Search among crystals of space group Pnma for a specified maximum zone-centre phonon frequency without LO shift

Among 14 crystals of space group Pnma, one is sought whose maximum zone-centre phonon frequency without LO shift equals 212.58 cm⁻¹ to within 10.00 cm⁻¹. Calculations with HSE06 in the unnamed code are made for a single candidate at a time. The table below lists the known mean atomic mass of each candidate.

| candidate | mean atomic mass (u) |
|---|---|
| TiSi | 38 |
| CsSnBr3 | 98 |
| LaLuSe3 | 110 |
| LaLuO3 | 72 |
| CsBaBr3 | 102 |
| CsPbBr3 | 116 |
| CsGeBr3 | 89 |
| NiGe | 66 |
| PtSi | 112 |
| SnS | 75 |
| RuSi | 65 |
| Sc2Se3 | 65 |
| CsSrBr3 | 92 |
| LaLuS3 | 82 |

In earlier work on crystals of space group Pnma, those with a higher mean atomic mass were mostly found to have a lower maximum zone-centre phonon frequency without LO shift. Candidates are picked with this in mind.

1. The first candidate is Sc2Se3, whose maximum zone-centre phonon frequency without LO shift comes out at 282.82 cm⁻¹.
2. The result lies above the target. The next choice, LaLuO3, has a higher mean atomic mass of 72 u and gives 630.67 cm⁻¹.
3. The result for LaLuO3 moved away from the target, against the rule of thumb, so the mean atomic mass is evidently not the only factor. The search continues. Since the result is above the target, CsPbBr3 is chosen next for its higher mean atomic mass of 116 u. Its result is 145.61 cm⁻¹.
4. Linear estimate from the last two results: mean atomic mass about 110 u. Closest remaining candidate: LaLuSe3, at 110 u. Result: 206.42 cm⁻¹.

This meets the target of 212.58 cm⁻¹ to within tolerance, and the search among the crystals ends.